Selecting from crystals of space group R3m by volume per atom

Among 14 crystals of space group R3m, one with a volume per atom of 32.07 Å³ (tolerance 0.90 Å³) is sought. Each candidate is calculated separately, PBE in CP2K.

The table lists the mean atomic mass, known beforehand, for each candidate.

```
candidate    mean atomic mass (u)
Al4SbAsP2                   45.82
NbSiC2                      36.25
SrTiO3                      36.70
NaAsSeS                     52.24
Ge2SnPb2                   135.67
CdHgTeS                    118.16
Al4GeC2                     29.23
Zr3N2                       60.34
AlIn3Sb4                   107.31
GePbBiP                    129.95
GeSn4Te2S3                  89.88
Ga2In5As3P4                 75.87
Co2IrRuSi8                  52.99
BaSnO2F2                    54.34
```

Among crystals of space group R3m, a higher mean atomic mass has mostly gone with a larger volume per atom in earlier results. The search uses this to pick candidates.

NbSiC2 is calculated first and gives 12.43 Å³. Too low. CdHgTeS, whose mean atomic mass is 118.16 u, is higher in mean atomic mass and gives 31.73 Å³. This crystal is the one that was looked for, and the search ends.